At which strain along [100] under uniaxial stress does the band gap of Sr3HfTiO7 (I4mm) reach 1.93 eV, within 0.01 eV? We answer this with PBEsol calculations in Quantum ESPRESSO. Our calculations admit no settings other than -2.4, -1.2, 0, +1.2 and +2.4 %.

A first calculation at 0 % returns 1.87 eV. The value falls short of the target, and one point alone gives no direction. We therefore run at −1.2 % and find 1.90 eV. A straight line through the two latest runs meets the target near −2.4 %. The closest setting on offer is −2.4 %. It returns 1.93 eV. The result is close enough to the target of 1.93 eV, so no further run is needed.